Using vdW-DF-cx in SIESTA 5.4.2, we look for the thickness of a film with (11-20) faces at which the minimum direct gap of Zn2CdHgS4 (P3m1) equals 2.15 eV to within 0.04 eV. Before the calculations, all structures were relaxed with a different method, PBE. Keep in mind that calculations are available only at 4, 6, 8 and 10 Å, so the answer has to be one of these settings.

We start at 10 Å and obtain 1.67 eV. A value that is too low at an extreme setting leaves only one direction open. Accordingly, 8 Å was examined next, and it gave 1.89 eV. Since the last step helped but did not reach the target, we push on to 4 Å and get 2.50 eV. The results at 4 Å and 8 Å lie on either side of the target. A run at 6 Å, between the two, gives 2.16 eV. That is within the tolerance, which ends the search after four runs.

Below, the runs described above are listed in the order in which they were carried out.

| thickness (Å) | minimum direct gap (eV) |
|---|---|
| 10 | 1.67 |
| 8 | 1.89 |
| 4 | 2.50 |
| 6 | 2.16 |